At which biaxial strain in the (001) plane does the mean nearest-neighbour distance of InTe (I4/mcm) come to 2.9896 Å, within 0.0004 Å? Calculations with PBEsol in the unnamed code answer the question. The data set contains runs at 0, +1, +2 and +3 % only.

At +1 %, the first calculation yields 2.9977 Å. Since the value is too high and one run gives no direction, the next run goes to 0 %. It returns 2.9984 Å. The value moves away from the target. We switch direction and run at +2 %, which yields 2.9936 Å. From a linear estimate through the last two points, the target lies near +3.7 %. We take +3 %, the nearest setting, and get 2.9898 Å. The target, 2.9896 Å, is reached within the tolerance, and the search stops.